Question: at which biaxial strain in the (0001) plane does the maximum zone-centre phonon frequency without LO shift of BaSr2Ti3O9 (P-3m1) reach 781.95 cm⁻¹, within 2.00 cm⁻¹? Calculations with PBEsol in VASP 6.6.1 answer it. Runs are possible only at 0, +0.75, +1.5 and +2.25 %.

Starting at +1.5 % gives 766.77 cm⁻¹. That is too low, and one run does not show which way to go, so a second run follows at +0.75 %: 781.74 cm⁻¹. This meets the target of 781.95 cm⁻¹ within tolerance, and no further runs are needed.